**Candidates among crystals of space group P6/mmm for a chosen density**

The search covers 12 crystals of space group P6/mmm, and ends when a candidate with a density of 1.3 g/cm³, within 0.3 g/cm³, is found. Each PBE calculation is done in the unnamed plane-wave code. The table below gives the known mean atomic mass of every candidate.

| candidate | mean atomic mass (u) |
|---|---|
| Ta3Br2 | 140.5 |
| ZrC3 | 31.8 |
| HfBr | 129.2 |
| Co4Ge | 61.7 |
| Li2O | 10.0 |
| AgSi2As3 | 64.8 |
| CsZn2 | 87.9 |
| KTe2Cl | 82.4 |
| BiTe4 | 143.9 |
| WC | 97.9 |
| NaH | 12.0 |
| AlCu5 | 57.5 |

Candidates are picked using a trend seen in earlier results for crystals of space group P6/mmm, where a higher mean atomic mass mostly goes with a higher density.

The search starts with HfBr, which gives 8.4 g/cm³.

Since this lies above the target, the next candidate is ZrC3, with a lower mean atomic mass of 31.8 u. It gives 3.4 g/cm³.

The result exceeds the target, so a crystal with a lower mean atomic mass is needed. Li2O, with 10.0 u, gives 1.2 g/cm³.

This is the crystal that matches 1.3 g/cm³, so the search finishes here.